Question: which of 9 films with (001) faces that contain fluorine has an ionisation energy of 6.001 eV, within 0.200 eV? Method: PBEsol in VASP 6.6.1, one candidate per run.

Below is the mean nearest-neighbour distance for every candidate. These values were calculated earlier.

| candidate | crystal structure | film | mean nearest-neighbour distance (Å) |
|---|---|---|---|
| NaPF6(001) | Fm-3m | 3.9 Å | 1.71 |
| Zn3Hg2F10(001) | – | 8 Å, Hg at the surface | 1.99 |
| SnF2(001) | P4_12_12 | 12.4 Å | 2.09 |
| KF(001) | rock salt | 15.9 Å | 2.64 |
| Li3Ag2F5(001) | – | 10 Å, Ag at the surface | 2.08 |
| Zn3Cd2F10(001) | – | 8 Å, Cd at the surface | 2.01 |
| KSbF6(001) | Fm-3m | 4.5 Å | 1.99 |
| NaBiF6(001) | Fm-3m | 13.0 Å | 2.04 |
| Rb2KF3(001) | – | 8 Å, Rb at the surface | 2.68 |

For films with (001) faces that contain fluorine, the ionisation energy mostly falls as the mean nearest-neighbour distance rises. Earlier results show this. The choice of the next candidate follows it. The first candidate is Rb2KF3(001). Its ionisation energy comes out at 5.533 eV. The result is below the target. The next candidate should have a smaller mean nearest-neighbour distance. KF(001), at 2.64 Å, gives 6.050 eV. The search ends with this crystal, after two runs. Its result is within the tolerance.